Selecting from crystals of space group Cc by band gap

Which of 13 crystals of space group Cc has a band gap of 2.48 eV, within 0.10 eV? We calculate the band gap with PBE in VASP, one candidate at a time.

Earlier calculations supply the volumes per atom listed here for all candidates.

| candidate | volume per atom (Å³) |
|---|---|
| Mg2SiGeO6 | 11.73 |
| NbAlBi | 22.16 |
| In2PbO4 | 19.52 |
| GeSe4C | 27.39 |
| BaSbCl | 38.24 |
| TiGeN2O | 15.83 |
| In5AsP3N | 24.59 |
| InAgTeS | 29.73 |
| GaCuAsCl | 24.29 |
| Na2In2GeS6 | 26.67 |
| Ag2GeS3 | 22.86 |
| Cd3Se2S | 28.52 |
| SiO2 | 15.81 |

Among crystals of space group Cc, earlier results show that a larger volume per atom mostly goes with a smaller band gap. This guides the choice.

The first calculation treats GaCuAsCl and yields 0.30 eV. Since the value is too low, we choose SiO2, whose volume per atom is smaller at 15.81 Å³. Its result is 5.55 eV. The linear estimate from the last two results is a volume per atom of about 20.77 Å³. The nearest remaining candidate is In2PbO4, at 19.52 Å³, which gives 2.42 eV. That is within the tolerance, so this crystal is the one sought. The search stops here.